In this example, the question is which of 12 crystals of space group P-4m2 has a maximum zone-centre phonon frequency without LO shift of 255 cm⁻¹, within 10 cm⁻¹. We calculate the maximum zone-centre phonon frequency without LO shift for one candidate at a time, using PET-OMat-S in UPET. The following table shows the mean atomic mass of each candidate, known in advance.

<table>
<tr><th>candidate</th><th>mean atomic mass (u)</th></tr>
<tr><td>La2CoCuSb4</td><td>110.9</td></tr>
<tr><td>MnAl2ReSi2</td><td>58.5</td></tr>
<tr><td>LuMgIn3Tl3</td><td>144.6</td></tr>
<tr><td>MnFeNi3Pd3</td><td>75.8</td></tr>
<tr><td>Ta2AgSb3</td><td>139.2</td></tr>
<tr><td>SiGeSn2O8</td><td>38.8</td></tr>
<tr><td>MnAl2ReSn2</td><td>88.8</td></tr>
<tr><td>Mn3Fe3Sn2N2</td><td>59.8</td></tr>
<tr><td>MnAl2ReGe2</td><td>73.4</td></tr>
<tr><td>Zn2TeSe</td><td>84.3</td></tr>
<tr><td>ZrSnS4</td><td>56.4</td></tr>
<tr><td>Ge3Pb</td><td>106.3</td></tr>
</table>

Earlier results for crystals of space group P-4m2 show that those with a higher mean atomic mass mostly have a lower maximum zone-centre phonon frequency without LO shift. We can use this to guide the choice.

1. As a first try, MnAl2ReSi2 gives 444 cm⁻¹.
2. The value lies above the target. A crystal with a higher mean atomic mass is therefore next: Zn2TeSe, whose mean atomic mass is 84.3 u. It gives 181 cm⁻¹.
3. From the last two results, a linear estimate points to a mean atomic mass of roughly 77.0 u. We try MnFeNi3Pd3, whose mean atomic mass of 75.8 u is nearest, and obtain 251 cm⁻¹.

This crystal matches the target, which ends the search after three runs.